# Screening crystals that contain nickel for a given Debye temperature

The task is to find, among 17 crystals that contain nickel, a crystal with a Debye temperature of 306 K, within 8 K. We calculate the Debye temperature for one candidate after another, with EAM in LAMMPS 22 Jul 2025.

The table below summarizes the volume per atom of each candidate, taken from earlier calculations.

| candidate | structure | volume per atom (Å³) |
|---|---|---|
| FeCoNi | Pmm2 | 11.22 |
| NiPt3W | Cm | 14.62 |
| Ni2PdPt | P4mm | 12.79 |
| FeCoNi2 | Cmmm | 11.10 |
| NiCu2Au | P2/m | 13.02 |
| Ni2Mo3 | C2/m | 14.31 |
| Ni5Pd2 | Immm | 12.21 |
| Co3Ni2Pd3 | Pmm2 | 12.68 |
| AlNiCu2 | P3m1 | 12.60 |
| NiPd | Fd-3m | 13.21 |
| FeCoNiCu | Pmn2_1 | 11.42 |
| CoNi2Pd | C2/m | 12.13 |
| Fe2NiPt | P4/mmm | 11.75 |
| CoNi2 | CdI2 type | 11.09 |
| FeNi4Pd2Pt | P4mm | 12.34 |
| CoNiPd2 | P2/m | 13.20 |
| Ni6Pt | R-3m | 11.43 |

Among crystals that contain nickel, a larger volume per atom has mostly gone together with a lower Debye temperature in earlier results. This helps us decide which candidate to try next.

For CoNiPd2, the first crystal we calculate, the Debye temperature is 330 K. That lies above the target, so we look for a larger volume per atom. The choice is NiPd, whose volume per atom is 13.21 Å³, and the result is 308 K. This is close enough to the target, so we have found the crystal in question.